My aim was to find the biaxial strain in the (0001) plane for which the minimum direct gap of ScAlMgO4 (R3m) comes to 4.22 eV with an accuracy of 0.01 eV. I did this with PBEsol in SIESTA. The settings available to me were 0, +0.5, +1 and +1.5 %, and no others.

I began with a run at +1 %, which gave 4.18 eV. The value was below the target, but with only one run I did not know in which direction to change the setting. I therefore tried +0.5 % next and got 4.22 eV. Because this result is within the tolerance of the target, I did not need any further runs.